For BaSrTi2O6 (P4mm), the biaxial strain in the (001) plane is sought at which its mean nearest-neighbour distance comes to 2.098 Å, within 0.002 Å, by means of PBEsol calculations performed with VASP 6.6.1. Calculations are available only at -0.8, 0, +0.8 and +1.6 %, so the answer can be given only in terms of these settings.

The first setting tried is 0 %, which gives 2.083 Å. It is established that stretching a crystal usually moves its atoms apart. As the value found up to this point is too low, the search continued at +0.8 %, where the calculation gave 2.097 Å. Since this agrees with the target of 2.098 Å within the tolerance, no further runs are needed.